Longitudinal speed of sound of Ga4Bi2SbP (I-42m) and the share of Ga replaced by Al required for a given value

This entry determines, by calculations with PET-MAD-S 1.6 in UPET, the share of Ga replaced by Al that brings the longitudinal speed of sound of Ga4Bi2SbP (I-42m) to 3.88 km/s within 0.02 km/s. Calculations are available at the following settings only: 25, 50, 75 and 100 %.

The first calculation, at 50 %, yields 4.04 km/s. This is too high, and a single run cannot show which way to move, so a second run is made at 100 %. It gives 4.33 km/s. A straight line through the last two runs reaches the target at about 22 %. The nearest available setting, 25 %, gives 3.88 km/s. That result lies within the tolerance, and the search is complete.

The following table gives every run, in the sequence in which it was performed.

```
share replaced (%)	longitudinal speed of sound (km/s)
50	4.04
100	4.33
25	3.88
```